In this exercise we look for the pressure at which AlCo (CsCl type) has a Fermi velocity of 3.08 ×10⁵ m/s, within 0.01 ×10⁵ m/s. The calculations are done with PW91 in SIESTA. Only the settings 0, 5, 10 and 15 GPa are open to calculation, so the search proceeds over this list alone.

The first run, at 10 GPa, gives 3.29 ×10⁵ m/s. This is too high, and a single run does not tell us which way to go, so we make a second run at 0 GPa. It gives 3.08 ×10⁵ m/s. This is within the tolerance of the target, so the search ends here.